Using the unnamed code with rVV10, we looked for the pressure at which Si7C9 (Pmm2) attains a change in volume per atom of −5.1 %, accepting results within 0.2 %. Runs are available at 0.5, 1, 1.5 and 2 GPa and at no other settings.

The first run, at 1.5 GPa, gives −3.9 %.

This is too high. We needed a second point to see which direction helps and chose 2 GPa, which gives −5.0 %.

That result lies within the tolerance, and no further runs were needed. The search took two runs in total.